### Identifying, among crystals that contain lead, a crystal with a given density of states near the Fermi level

Which of 8 crystals that contain lead comes to a density of states near the Fermi level of 0.27 states/eV per atom, within 0.02 states/eV per atom, was determined through successive PBE+D3(BJ) calculations in the unnamed plane-wave code, one candidate per run. For all candidates, the mean atomic mass is known beforehand, as shown below.

\begin{tabular}{lrr}
\hline
candidate & structure & mean atomic mass (u) \\
\hline
Ge3PbC4 & P3m1 & 59 \\
HfSnPbC & Pmm2 & 129 \\
K2SiPbO4 & Pmmm & 47 \\
TiSnPbC & Pmm2 & 96 \\
PtPb2 & P-3m1 & 203 \\
Na2SiPbO4 & Pmmm & 43 \\
Li2SiPbO4 & Pmmm & 39 \\
PbSO & P4/nmm & 85 \\
\hline
\end{tabular}

Among crystals that contain lead, a higher mean atomic mass has in earlier results mostly gone with a higher density of states near the Fermi level, which served as a guide in choosing the next candidate.

The initial candidate, Na2SiPbO4, has a calculated density of states near the Fermi level of 0.20 states/eV per atom. Since the value falls short of the target, the next candidate is Ge3PbC4, whose mean atomic mass is higher at 59 u. Its result is 0.50 states/eV per atom. From the last two results, a linear estimate points to a mean atomic mass of about 47 u. Among the crystals not yet calculated, K2SiPbO4 lies nearest, at 47 u, and gives 0.26 states/eV per atom. This crystal is therefore the one that was sought, and the search ended there.